For HfTa2VO8 (C222), I look for the pressure that brings the density to 7.92 g/cm³, with a tolerance of 0.03 g/cm³. Each run is a MACE-MPA-0 calculation in MACE 0.3.16. For this question, I am limited to 0, 3, 6, 9 and 12 GPa.

The first run, at 0 GPa, gives 7.38 g/cm³. My result is too low at this point. Since pressure raises the density, the next setting should be 6 GPa. It gives 7.71 g/cm³. From the last two runs, a straight line suggests about 9.8 GPa. I take 9 GPa, the nearest available setting, which gives 7.86 g/cm³. The last step went the right way but not far enough, so I go further, to 12 GPa. It gives 8.02 g/cm³. Neither 9 GPa nor 12 GPa gives a result within the tolerance, although the target of 7.92 g/cm³ lies between them and no setting is available in between. The closest is 9 GPa with 7.86 g/cm³. Interpolating linearly, I estimate that the target is reached at about 10.1 GPa.